The task is to find the biaxial strain in the (10-10) plane at which FeCu (WC type) has a Fermi velocity of 3.916 ×10⁵ m/s, within 0.005 ×10⁵ m/s. Calculations with PBEsol in SIESTA provide the answer. You can run the calculation only at -3, -2, -1 and 0 %.

At 0 %, the first calculation yields 3.868 ×10⁵ m/s.
The first value is too low, and the setting behind it already lies at the edge of the range. The remaining candidates all lie on one side, and −1 % comes next. It yields 3.919 ×10⁵ m/s.
With this result the search is complete.
The interpolated setting for exactly 3.916 ×10⁵ m/s is about −0.94 %.